The density of ScAlN2 (P3m1) should come to 3.850 g/cm³, within 0.030 g/cm³. The question is which pressure achieves this. Runs with PBEsol in the unnamed code are used to find out. The search is limited to 0, 5, 10, 15 and 20 GPa. Runs cannot be made at any other setting.

First run: at 0 GPa, the value is 3.393 g/cm³. The value so far is too low. It is known that pressure raises the density. The next setting is therefore 10 GPa. It gives 3.757 g/cm³. The value moved toward the target but stopped short. So the next run goes further, to 20 GPa. The result is 3.916 g/cm³. The last two runs suggest, on a straight line, a setting of about 15.8 GPa. The nearest available one is 15 GPa. At 15 GPa, the value is 3.838 g/cm³. The target is met. The search ends here, after four runs.